Target: a Fermi velocity of 4.381 ×10⁵ m/s, within 0.100 ×10⁵ m/s. The candidates are 13 crystals that contain silicon. Their Fermi velocity is calculated one by one with vdW-DF-cx in SIESTA. Relaxation of the structures was done first, with r2SCAN. The table below gives the known mean atomic mass of each candidate.

| candidate | mean atomic mass (u) |
|---|---|
| Mo2SiC (R-3m) | 58 |
| TiSiN2 (R-3m) | 26 |
| Ta2SiGe (Immm) | 116 |
| Nb2SiC (R-3m) | 56 |
| Ta2SiC (R-3m) | 100 |
| V2SiC (R-3m) | 35 |
| PdPtSi (I-4m2) | 110 |
| TiNbSiC (R3m) | 45 |
| NbAlSiC (R3m) | 40 |
| HfNbSiC (R3m) | 78 |
| Zr2SiGe (Immm) | 71 |
| ZrNbSiC (R3m) | 56 |
| Ti2SiGe (Immm) | 49 |

The candidates are crystals that contain silicon. For such crystals that contain silicon, earlier results link a higher mean atomic mass with a higher Fermi velocity in most cases. The choice relies on this link.

The search starts with Ta2SiGe. The result is 6.810 ×10⁵ m/s.

This lies above the target. The search moves to a lower mean atomic mass. The candidate is Mo2SiC (58 u), and it gives 3.939 ×10⁵ m/s.

A linear estimate from the last two results points to a mean atomic mass near 67 u. The closest candidate left is Zr2SiGe, with 71 u. Its result is 4.296 ×10⁵ m/s.

This is the crystal sought. The search is complete.